## Ti (fcc): matching a target Fermi velocity by adjusting the biaxial strain in the (111) plane

This search asks which biaxial strain in the (111) plane gives Ti (fcc) a Fermi velocity of 3.510 ×10⁵ m/s, within 0.006 ×10⁵ m/s. The calculations are done with PBEsol in the unnamed plane-wave code. Runs can be done at -0.8, 0, +0.8 and +1.6 %, but not at any setting in between or beyond.

Our starting point is 0 %, which gives 3.551 ×10⁵ m/s.

We are above the target, and with only one run we cannot say which way to go. Trying +1.6 % gives 3.463 ×10⁵ m/s.

Drawing a straight line through the last two points puts the target near +0.75 %, so we run at +0.8 %, the closest setting available, and get 3.508 ×10⁵ m/s.

That is close enough to the target of 3.510 ×10⁵ m/s, so the search ends after three runs.